The aim was to identify the share of Sc replaced by Al at which Sc2O3 (R-3c) has a lattice parameter c of 13.423 Å, within 0.070 Å. To this end, rigid-ion Morse calculations were carried out with LAMMPS. The available settings are restricted to 0, 25, 50, 75 and 100 %.

The search was started at 50 %, where 13.620 Å was found. The first result is above the target, so a second point at 100 % was calculated to find the direction of change. A value of 13.012 Å was obtained. A linear estimate based on the last two results places the target near 66 %. The closest available setting is 75 %, at which 13.384 Å was obtained. Agreement within the tolerance was thereby reached after three runs, and the search was ended.